## Which of the crystals that contain boron has the wanted effective hole mass

An effective hole mass of 0.189 mₑ, within 0.010 mₑ, is wanted from one of 8 crystals that contain boron. Calculations with HSE06 in the unnamed code test the candidates one after another.

We already know the minimum direct gaps from earlier calculations. They are:

```
candidate     structure  minimum direct gap (eV)
GaB2SbAs2          P3m1                      1.0
GaCu2BSe4           I-4                      2.1
Cu2B2Te3S            C2                      1.6
TlCu2BSe4           I-4                      1.0
InCu2BSe4           I-4                      1.8
Al2B4Sb2As3P         Cm                      1.3
AlCu2BSe4           I-4                      2.6
GaAg2BS4            I-4                      2.9
```

Among crystals that contain boron, those with a larger minimum direct gap mostly have a larger effective hole mass, according to earlier results. The search follows this.

1. The first candidate is InCu2BSe4. Its effective hole mass comes out as 0.358 mₑ.
2. We need to come down, so we choose GaB2SbAs2, whose minimum direct gap is smaller, at 1.0 eV. This gives 0.194 mₑ.

The target was 0.189 mₑ, and this crystal meets it. We stop after two runs.